We want to know at which share of In replaced by Al the mean nearest-neighbour distance of YSc2In2N5 (C2/m) comes to 2.28 Å, allowing a deviation of 0.01 Å. Calculations with r2SCAN in VASP 6.6.1 give the answer. The set of allowed settings is limited to 0, 25, 50, 75 and 100 %.

A first calculation at 25 % yields 2.22 Å. This is too low, and a single run does not show which way to go. So a second run is made at 75 %. It gives 2.16 Å. The last step went the wrong way. So the next run is on the other side, at 0 %, and gives 2.28 Å. This is within the tolerance, so the search ends after three runs.

All runs described so far are summarised below, in the order in which they were performed.

```
share replaced (%)  mean nearest-neighbour distance (Å)
25                                                 2.22
75                                                 2.16
0                                                  2.28
```